Which of 13 crystals that contain yttrium has a formation energy of −3.51 eV/atom, within 0.10 eV/atom? The formation energy is calculated for one candidate at a time with r2SCAN in the unnamed plane-wave code.

Values of the volume per atom, known from earlier calculations, are listed for all candidates below.

```
candidate    structure  volume per atom (Å³)
CaY6Ag           P-6m2                  31.2
Lu2YAlN4           R3m                  12.4
Y3Mg2Sn          P-3m1                  26.8
Gd3YCu2O8         Amm2                  12.6
YCuO2             R-3m                  15.3
LaY4N5            R-3m                  15.4
YScGaN3           C2/c                  12.0
YNbO4           I4_1/a                  12.4
YScSn           I4/mmm                  26.6
YRh          CsCl type                  19.9
YNi2Si2         I4/mmm                  14.8
Y4Cu4Se3SO4       I4mm                  16.1
YTaO4             P2_1                  11.9
```

The selection is guided by a trend seen in earlier results for crystals that contain yttrium: those with a larger volume per atom tend to have a higher formation energy. The first candidate is YNi2Si2, with a formation energy of −0.88 eV/atom. The value lies above the target. Moving to a smaller volume per atom, the next choice is YTaO4 (volume per atom: 11.9 Å³), with the result −3.48 eV/atom. This is the crystal that was sought, and the search ends here.